At which biaxial strain in the (001) plane does the volume per atom of Sr2TiRuO6 (P4/mmm) reach 12.246 Å³, within 0.020 Å³? Calculations with PBEsol in VASP answer this. Calculations are available only at the following settings: 0, +0.8, +1.6 and +2.4 %.

At +1.6 %, the result is 12.095 Å³. The value so far is too low. Since stretching a crystal usually gives it more volume, the next run moves to +2.4 %, which gives 12.233 Å³. With this value inside the tolerance, no further runs are needed.